# Selecting from crystals of three elements on the basis of elastic constant C11

The aim is to identify, from 9 crystals of three elements, a crystal whose elastic constant C11 equals 66.25 GPa with a tolerance of 2.00 GPa. Candidates are calculated one after another with CHGNet 0.3.0+D3(BJ) in the chgnet package. Earlier calculations provide the mean nearest-neighbour distance for every candidate, as summarised in the following table.

| candidate | structure | mean nearest-neighbour distance (Å) |
|---|---|---|
| Bi2Te2Se | R-3m | 3.0529 |
| Al2SeS | P-3m1 | 2.3791 |
| Hg2SeS | R3m | 2.5852 |
| Bi2Te2S | R-3m | 2.9950 |
| Mg2SeS | R3m | 2.4610 |
| Cd2SeS | R3m | 2.5612 |
| BiBrO | P4/nmm | 2.6100 |
| Zn2SeS | R3m | 2.3602 |
| BiClO | P4/nmm | 2.5762 |

In the case of crystals of three elements, earlier work shows that a larger mean nearest-neighbour distance is largely associated with a lower elastic constant C11, and the search is steered accordingly.

1. Zn2SeS is calculated first and gives 106.97 GPa.
2. The result is above the target, so BiBrO, with a larger mean nearest-neighbour distance of 2.6100 Å, is calculated next and gives 81.54 GPa.
3. With the value too high, a larger mean nearest-neighbour distance is sought, and Bi2Te2S (2.9950 Å) is selected. It returns 44.63 GPa.

On the basis of the results obtained and the rule guiding the search, the sought crystal is expected to have a mean nearest-neighbour distance between 2.6100 Å and 2.9950 Å. None of the remaining untested candidates falls within this interval, and the search therefore ends without a match after three runs. The closest result was obtained for BiBrO, at 81.54 GPa.